Which strain along [1-100] under uniaxial stress gives MgZnCdO3 (P3m1) a uniaxial stress of 2.3 GPa, within 0.2 GPa? We find out by calculation with PBE in the unnamed code. Runs are available only at -1.5, -0.75, +0.75 and +1.5 %.

The search starts at -1.5 %, which gives -2.5 GPa. At this point the value is too low. A known fact helps here: more stretching needs more tensile stress. It points the search toward -0.75 %. The value for -0.75 % is -1.2 GPa. Fitting a straight line to the last two runs gives about +1.27 %. So the next run is at +1.5 %. It gives 2.2 GPa. This meets the target within the tolerance. The search took three runs.